# Picking a crystal by its minimum direct gap among crystals with the zinc-blende structure

Here's the question. We have 14 crystals with the zinc-blende structure. Which one has a minimum direct gap of 3.84 eV, within 0.20 eV? We calculate the minimum direct gap with GLLB-SC in GPAW, one candidate at a time. Before these runs, the structures had already been relaxed, using PBE. We don't have to calculate the mean atomic mass. It's already known for every candidate:

```
candidate  mean atomic mass (u)
AlSb                      74.37
AgBr                      93.89
ZnS                       48.72
SiSn                      73.40
CdS                       72.23
CuBr                      71.72
ZnO                       40.69
AgCl                      71.66
AlAs                      50.95
BN                        12.41
SiC                       20.05
CuCl                      49.50
AlN                       20.49
BAs                       42.87
```

For crystals with the zinc-blende structure, a higher mean atomic mass mostly goes with a smaller minimum direct gap. That is what earlier results show. So it guides our choice.

The first run is ZnS, and it gives 3.46 eV.

Below target. Next is BAs, whose mean atomic mass is lower, at 42.87 u. We get 3.84 eV.

So this is the crystal we were looking for.